# Screening of films that contain selenium for a target ionisation energy

Calculations with PBEsol in VASP are used to find, among 12 films that contain selenium, one with an ionisation energy of 5.46 eV within 0.05 eV. Each calculation treats a single candidate. Earlier calculations provide the mean nearest-neighbour distance for all candidates. These values are collected below.

| candidate | crystal structure | film | mean nearest-neighbour distance (Å) |
|---|---|---|---|
| MgPbSe2(11-20) | R-3m | 6.1 Å | 2.7215 |
| PbSe(110) | rock salt | 8.6 Å | 2.8468 |
| Mg2SeS(100) | Pmmn | 9.4 Å | 2.5361 |
| ZnSe(10-10) | wurtzite | 10.3 Å | 2.3923 |
| Ga2SeS(110) | Pmn2_1 | 10.4 Å | 2.3321 |
| Zn6TeSe3S2(100) | C2 | 17.9 Å | 2.3622 |
| Bi3SbTe3Se3(010) | Cm | 8.5 Å | 2.7357 |
| Mg3Se2S(100) | I-4m2 | 8.3 Å | 2.4612 |
| InSe(001) | Pnnm | 4.1 Å | 2.6542 |
| Cd2SeS(11-20) | R3m | 8.4 Å | 2.5088 |
| Hg5TeSe2S2(100) | Imm2 | 6.5 Å | 2.5800 |
| MgHgTeSe(11-20) | P3m1 | 8.9 Å | 2.6139 |

In earlier results for films that contain selenium, the mean nearest-neighbour distance and the ionisation energy mostly move in opposite directions, a larger mean nearest-neighbour distance corresponding to a lower ionisation energy. This trend directs the search.

1. Starting with Bi3SbTe3Se3(010), one obtains 4.85 eV.
2. The result falls short of the target. The next candidate is therefore Hg5TeSe2S2(100), whose mean nearest-neighbour distance is smaller at 2.5800 Å. Its result is 5.11 eV.
3. A straight line through the last two results places the target at a mean nearest-neighbour distance of about 2.3704 Å. Of the remaining candidates, Zn6TeSe3S2(100) comes nearest (2.3622 Å), and it gives 5.47 eV.

With this result the search among the crystals is complete, after three runs.